Here we search for the share of V replaced by Cr that brings the density of V (bcc) to 6.83 g/cm³, to within 0.05 g/cm³. Each trial is a calculation with MACE-MPA-0 in MACE 0.3.16. Only 0, 25, 50, 75 and 100 % are available as settings for the runs, and any answer must be chosen from among them.

The first run is made at 0 % and gives a value of 6.40 g/cm³. Since the first run sat at the edge of the available settings and its value was too low, all remaining candidates lie on one side. Of these, 50 % comes next, and it gives 6.86 g/cm³. That result is close enough to the target, 6.83 g/cm³, and the search ends after two runs. Between the runs, the value would pass through exactly 6.83 g/cm³ at about 46.7 %, according to interpolation.